Finding a crystal with a wanted effective hole mass among crystals that contain cadmium

The question is which of 14 crystals that contain cadmium has an effective hole mass of 0.864 mₑ, within 0.050 mₑ. We calculate the effective hole mass with PBEsol in VASP, one candidate at a time.

We start from the band gap of each candidate, which earlier calculations provide:

```
candidate    structure  band gap (eV)
MgCd5TeSe5          Cm          0.559
Cs2CdPbF6        Fm-3m          3.557
Cd3Te2S          I-4m2          0.502
MgZn3CdS5          R3m          1.620
ZnCd2Te2Se       I-4m2          0.567
ZnBe2Cd3Se6         P1          1.265
ZnCdTeSe         P-4m2          0.582
Mg2Cd3HgTe6         C2          0.856
Zn3CdS2O2         Amm2          0.848
CdSi2PbO7           C2          1.274
MgZnCd4S6         P3m1          1.342
MgBeCd2Te4        P3m1          1.218
MgZnCd2S4          I-4          1.755
ZnCdSiO4        Pmc2_1          1.538
```

Earlier results for crystals that contain cadmium show that those with a larger band gap mostly have a larger effective hole mass. We use this to guide the choice of candidates.

1. The search begins with MgZn3CdS5, with an effective hole mass of 0.533 mₑ.
2. The target lies higher, so we went to a crystal with a larger band gap: MgZnCd2S4, at 1.755 eV, which gives 0.401 mₑ.
3. The result for MgZnCd2S4 moved away from the target, against the rule of thumb, so the band gap is not all that counts. Since the value is too low, we picked Cs2CdPbF6, which has a larger band gap of 3.557 eV. The result is 0.838 mₑ.

This is within the tolerance, so this crystal is the one sought.